Search for ZrAl6W (C2/m): at what biaxial strain in the (001) plane is the volume per atom equal to 16.296 Å³, within 0.020 Å³? Each run is a SevenNet-l3i5 calculation in SevenNet. Runs are available only at -1, 0, +1 and +2 %.

The search starts at 0 %. The result is 16.185 Å³. So far the value is too low. The search moves to +2 % because stretching a crystal usually gives it more volume. Result: 16.402 Å³.

A straight line through the last two runs reaches the target at about +1.0 %. The nearest setting available is +1 %. It gives 16.291 Å³. This meets the target of 16.296 Å³. No further runs.

The table below gives every run described above, in order.

```
strain (%),volume per atom (Å³)
0,16.185
2,16.402
1,16.291
```